Suppose we need the effective hole mass of Bi2Sb4Te9 (single layer) to be 0.89 mₑ, within 0.03 mₑ. We find the biaxial strain in its plane that achieves this by calculating with rSCAN in VASP 6.6.1 at one setting after another. The structures themselves come from an earlier relaxation with PBE, not from the method used for the properties. Only a fixed set of settings is available for the runs, namely -2, -1, 0 and +2 %.

The first run, at −1 %, gives 0.56 mₑ. We are below the target. To learn which way to go, we need a second run, and at 0 % it gives 0.59 mₑ.

Since the last step helped but did not reach the target, we take +2 %, further along, and get 0.91 mₑ. The value is within the tolerance, which completes the search after three runs. For exactly 0.89 mₑ, interpolation between the runs points to roughly +1.88 %.